Which of 8 crystals that contain fluorine has an effective electron mass of 0.103 mₑ, within 0.008 mₑ? The effective electron mass is calculated for one candidate at a time with GLLB-SC in GPAW 26.7.0. Structural relaxation preceded the calculations and was done with r2SCAN.

The table lists the minimum direct gap of each candidate as obtained in earlier calculations.

| candidate | minimum direct gap (eV) |
|---|---|
| Ca2NF (P-3m1) | 4.056 |
| SnPbBr2F2 (P4mm) | 4.026 |
| CsPbF3 (cubic perovskite) | 5.231 |
| Sr2CdSe2F2 (P-4m2) | 3.592 |
| CaCdPF (P4/nmm) | 2.499 |
| PbClF (P4/nmm) | 5.978 |
| Ga4As3F3 (Cm) | 1.571 |
| ZnBe2F6 (C222) | 10.915 |

In earlier results for crystals that contain fluorine, those with a larger minimum direct gap mostly showed a larger effective electron mass. Candidates are chosen with this in mind. For Sr2CdSe2F2, the first candidate, the effective electron mass comes out as 0.339 mₑ. To lower the result, Ga4As3F3, with a smaller minimum direct gap of 1.571 eV, is calculated next: 0.105 mₑ. This crystal meets the criterion, and the search concludes after two runs.